Locating a required effective electron mass among crystals that contain potassium

Among 15 crystals that contain potassium, we seek an effective electron mass of 0.39 mₑ, within 0.03 mₑ. Each trial is one PBEsol calculation in VASP 6.6.1. From earlier calculations, the candidates have the following values of minimum direct gap.

| candidate | structure | minimum direct gap (eV) |
|---|---|---|
| CsKInAgCl6 | P4/nmm | 0.768 |
| Rb2KNb3O9 | P3m1 | 2.512 |
| K2PO3F | Pnma | 4.574 |
| KHf2AsO6 | Amm2 | 3.709 |
| KCuTe | P4/nmm | 0.707 |
| K3Sb2Cl9 | P321 | 2.574 |
| K3TaNb2O9 | Cmmm | 1.975 |
| KLaZr2O6 | P4/mmm | 3.177 |
| KLaHf2S6 | P4/mmm | 0.693 |
| KBiO2 | R-3m | 1.672 |
| K2CaZnF6 | P4/mmm | 5.670 |
| KTaO3 | Pnma | 1.672 |
| K4ZnP2 | R-3m | 1.067 |
| K2PdC2 | P-3m1 | 1.351 |
| KScSn2O6 | P4/mmm | 2.250 |

Earlier results for crystals that contain potassium show minimum direct gap and effective electron mass mostly rising together: a larger minimum direct gap, a larger effective electron mass. The next candidate is chosen accordingly.

1. First, KBiO2. Its effective electron mass comes out as 0.34 mₑ.
2. To bring the value up, we choose a larger minimum direct gap. K3TaNb2O9 has 1.975 eV and gives 0.39 mₑ.

This is the one looked for. It agrees with 0.39 mₑ within the tolerance.